Looking through crystals that contain bismuth for a given formation energy

I am looking for a crystal among 11 crystals that contain bismuth whose formation energy is -2.2924 eV/atom, within 0.0900 eV/atom. Each candidate is calculated in turn with r2SCAN in VASP.

Earlier calculations already give the mean nearest-neighbour distance for every candidate. These values are collected in the following table.

| candidate | structure | mean nearest-neighbour distance (Å) |
|---|---|---|
| ScGe4Bi3Te10 | Pm | 2.8383 |
| V4Fe4BiSb3 | P-43m | 2.4953 |
| TiPbBi2O6 | R3 | 2.0989 |
| Ca4BiSbO | Cmcm | 2.7025 |
| CaCdBiF | P4/nmm | 2.7148 |
| LaSc2BiO6 | P4/mmm | 2.1903 |
| AgBiTe2 | P4/mmm | 3.1022 |
| AlBiO3 | R3c | 1.9631 |
| CuAgSnBi | P3m1 | 2.7107 |
| Zr5Bi4 | P6_3/mcm | 2.9936 |
| AlBiO3 | Imma | 2.0145 |

For crystals that contain bismuth, earlier results suggest that a larger mean nearest-neighbour distance mostly goes with a higher formation energy, and the choice of candidates follows this.

Starting with ScGe4Bi3Te10, the formation energy is -0.2785 eV/atom. That is too high, so the next candidate should have a smaller mean nearest-neighbour distance: TiPbBi2O6, with 2.0989 Å. It gives -1.8698 eV/atom. Since the value is too high, a smaller mean nearest-neighbour distance is needed. AlBiO3 (R3c) has 1.9631 Å and gives -2.3360 eV/atom. The search is complete after three runs, since this crystal is the one that was looked for.